Pressure needed for a given mean nearest-neighbour distance in TiCu2PbO4 (I-4m2)

Calculations with PBE, run in VASP, were used to find the pressure that brings the mean nearest-neighbour distance of TiCu2PbO4 (I-4m2) to 2.0282 Å, allowing a deviation of 0.0040 Å. For this question the available runs cover 0, 5, 10 and 20 GPa only.

The search begins at 0 GPa, where the result is 2.1031 Å. So far the result is too high. It is known that pressure usually brings the atoms closer together, so 10 GPa is the natural next step, and it gives 2.0589 Å. By a linear estimate from the last two runs, the target should lie near 16.9 GPa. Using the closest available setting, 20 GPa, gives 2.0278 Å. This meets the target of 2.0282 Å within the tolerance, and the search is complete.

The table that follows lists each of these runs in turn, in the order they were made.

```
pressure (GPa)  mean nearest-neighbour distance (Å)
0                                            2.1031
10                                           2.0589
20                                           2.0278
```